Tuning the lattice parameter a of K5AuI2O2 (Pbam) by pressure

This section determines the pressure at which the lattice parameter a of K5AuI2O2 (Pbam) reaches 6.8424 Å, within 0.0100 Å. The answer is obtained from WC calculations in SIESTA 5.4.2. The available runs are restricted to the settings 0, 1, 2 and 4 GPa.

A first calculation at 1 GPa gives 7.0465 Å. As the current value is too high and pressure usually shortens the lattice parameters, the search moves to 4 GPa. The result there is 6.8470 Å. At 4 GPa the result is 6.8470 Å, which meets the target of 6.8424 Å. The search took two runs.